The aim is to find, among 10 crystals that contain aluminium, a crystal whose minimum direct gap is 3.87 eV to within 0.10 eV. The minimum direct gap was computed with PBE in CP2K, one candidate at a time.

The mean atomic mass of every candidate is known in advance and is listed below.

| candidate | structure | mean atomic mass (u) |
|---|---|---|
| Al5GaSbP5 | Cm | 40.1 |
| Al2S3 | Cc | 30.0 |
| AlIn2As2P | I-4m2 | 72.9 |
| YAl3N4 | Pm | 28.2 |
| Al3GaO6 | R-3 | 24.7 |
| HfTiAlCuO6 | R3 | 41.3 |
| AlIn2P3 | I-4m2 | 58.3 |
| Ca4Al6O13 | I-43m | 23.1 |
| Al2InN3 | P3m1 | 35.1 |
| ScAl2Ga3N6 | P3m1 | 32.7 |

Earlier results for crystals that contain aluminium show that those with a higher mean atomic mass mostly have a smaller minimum direct gap. We use this to guide the choice of candidates. The first candidate is Al5GaSbP5, whose minimum direct gap comes out as 0.90 eV. This is below the target, so we turned to Ca4Al6O13, whose mean atomic mass of 23.1 u is lower. Its result is 3.94 eV. The search is complete: this is the crystal being looked for.